The question was which of 10 crystals of the NiAs type has a volume per atom of 20.4 Å³, within 0.5 Å³. I calculated the volume per atom one candidate at a time with LDA in VASP 6.6.1.

Below is the mean atomic mass of each candidate, which was known beforehand.

| candidate | mean atomic mass (u) |
|---|---|
| LaSc | 92 |
| PbO | 112 |
| InCu | 89 |
| PtSb | 158 |
| GaN | 42 |
| PtBi | 202 |
| SrO | 52 |
| BaO | 77 |
| PtTe | 161 |
| AlN | 20 |

Earlier results for crystals of the NiAs type show that those with a higher mean atomic mass mostly have a larger volume per atom as well, so I used that to guide the choice.

First up was PtTe, with a result of 21.0 Å³.

With the result too high, PtSb came next because of its lower mean atomic mass (158 u). It gave 20.2 Å³.

Since this is within the tolerance, this crystal is the answer, found after two runs.